Which biaxial strain in the (110) plane gives LiCl (rock salt) a minimum direct gap of 6.86 eV, to within 0.03 eV? We find out by calculating with r2SCAN in the unnamed code. Here the calculations cover 0, +1.5, +3 and +4.5 % and no other settings.

Our first try is at 0 %, and it comes out at 7.29 eV. Starting at an end of the range, we get a value that is too high. That leaves one direction to search in. +3 % comes next and gives 6.88 eV. We now hit 6.86 eV within the tolerance, which finishes the search after two runs.